We want to know at which biaxial strain in the (001) plane the maximum atomic spin moment of MnFe7 (P2/m) comes to 2.35 μB, allowing a deviation of 0.01 μB. Calculations with PBE in GPAW 26.7.0 give the answer. The runs can only be made at the following settings: 0, +1, +2 and +3 %.

A first calculation at 0 % yields 2.32 μB. The first run used a setting at one end of the range, and its value came out too low. Only settings on one side remain, so the next run uses +2 %. It gives 2.38 μB. From the last two runs, a linear estimate gives about +1.0 %. The run at +1 %, the nearest setting available, yields 2.35 μB. Since this is close enough to 2.35 μB, the search is complete.